At which share of Zn replaced by Hg does the maximum zone-centre vibration frequency of ZnSe (wurtzite) come to 185.20 cm⁻¹, within 3.00 cm⁻¹? Calculations with r2SCAN in the unnamed code answer this. For this exercise, the available settings are limited to 0, 25, 50, 75 and 100 %.

The first run, at 75 %, gives 191.35 cm⁻¹.

The value is too high. One run alone does not tell the direction, so we try 25 % next and get 214.37 cm⁻¹.

From a linear estimate based on the last two runs, the target lies near 88 %. The closest setting we can use is 100 %, giving 174.41 cm⁻¹.

The search ends without a match. The settings 75 % and 100 % are next to each other among those available, and 185.20 cm⁻¹ falls between their results, but neither result is within the tolerance. The nearest is 75 % at 191.35 cm⁻¹, and a linear interpolation puts the target at roughly 84 %.